### Selecting a crystal with a prescribed shear modulus from crystals of three elements

Which of 11 crystals of three elements has a shear modulus of 65.4 GPa, within 5.0 GPa? The shear modulus is calculated with MACE-MPA-0 in MACE for one candidate at a time. Earlier calculations provide the mean nearest-neighbour distance for all candidates. These values are collected below.

| candidate | mean nearest-neighbour distance (Å) |
|---|---|
| TaAlN2 (P-3m1) | 2.0895 |
| CaHf2Pb2 (P4/nmm) | 3.0720 |
| Ta2NbN3 (P-6) | 2.0657 |
| Al2Co9Ge (P4/mmm) | 2.5123 |
| CdCoAs (P4/nmm) | 2.5365 |
| Hf3Sb2S3 (P-62m) | 2.6259 |
| Sc5InN6 (Cmmm) | 2.2366 |
| LaNiPd4 (Cmmm) | 2.6947 |
| LiTaO3 (R3c) | 1.9531 |
| SrPd3Pt2 (Cmmm) | 2.7844 |
| Fe2Pd3Pt3 (P4mm) | 2.7528 |

For crystals of three elements, earlier results indicate that the mean nearest-neighbour distance and the shear modulus mostly move in opposite directions: a larger mean nearest-neighbour distance tends to accompany a smaller value of shear modulus. The choice of candidates follows this.

The first candidate is Fe2Pd3Pt3, with a shear modulus of 89.5 GPa.

This result is too high, so the next candidate has a larger mean nearest-neighbour distance: CaHf2Pb2, with 3.0720 Å. It gives 14.8 GPa.

The last two results, joined by a straight line, point to a mean nearest-neighbour distance of about 2.8558 Å. SrPd3Pt2, with 2.7844 Å, is the closest remaining candidate and gives 49.7 GPa.

No untried candidate has a mean nearest-neighbour distance between 2.7528 Å and 2.7844 Å, which is the range that the guiding rule and the results so far indicate for the wanted crystal. The search therefore stops at this point. Its closest result was the value of 49.7 GPa for SrPd3Pt2.